**Which of the crystals of space group R-3m has the wanted effective electron mass**

The aim is to find, among 15 crystals of space group R-3m, a crystal whose effective electron mass is 0.564 mₑ, to within 0.040 mₑ. Candidates are calculated one after the other using PBEsol in Quantum ESPRESSO 7.5. From earlier calculations, the candidates have the following values of band gap.

| candidate | band gap (eV) |
|---|---|
| Ba2PI | 1.130 |
| Cs2LiInCl6 | 3.337 |
| Ba2SbCl | 0.742 |
| MgHgO2 | 1.904 |
| NaN3 | 4.004 |
| KRhO2 | 1.290 |
| Y2In5N7 | 0.794 |
| Cs4HfSnCl12 | 2.924 |
| Li4PCl | 0.688 |
| Y2Sc2InN5 | 0.496 |
| Zn2Al3GaO8 | 3.568 |
| LaSb5O12 | 3.194 |
| Sc3Zn2AlO8 | 3.244 |
| SnSiO4 | 2.775 |
| RbTlO2 | 0.939 |

For crystals of space group R-3m, earlier results point to a simple pattern: the band gap and the effective electron mass tend to rise together. A larger band gap mostly means a larger effective electron mass, and the choice follows from that. The search starts with Cs2LiInCl6, which gives 0.722 mₑ. To bring the value down, a crystal with a smaller band gap is needed. SnSiO4, with a band gap of 2.775 eV, gives 0.546 mₑ. This is the crystal that was being looked for, so the search ends here.